## Target mean nearest-neighbour distance for Bi2Te3 (single layer): a scan over biaxial strain in its plane

The target is a mean nearest-neighbour distance of 3.099 Å for Bi2Te3 (single layer), with a tolerance of 0.001 Å. The setting varied is the biaxial strain in its plane. Each run uses PET-OMat-S+D3(BJ) in UPET 0.3.1. Runs were possible only at the settings -1, 0, +1 and +2 %.

The starting point is 0 %. It gives 3.091 Å. The value obtained so far is too low. Since stretching a crystal usually moves its atoms apart, the search moves to +2 %. This run gives 3.107 Å.

The last two runs suggest, on a straight line, a setting of about +1.0 %. The closest available choice is +1 %, which gives 3.099 Å. This is close enough to the target value of 3.099 Å. The search therefore ends.

The runs described above are summarised here in the order in which they were performed.

```
strain (%)  mean nearest-neighbour distance (Å)
0                                         3.091
2                                         3.107
1                                         3.099
```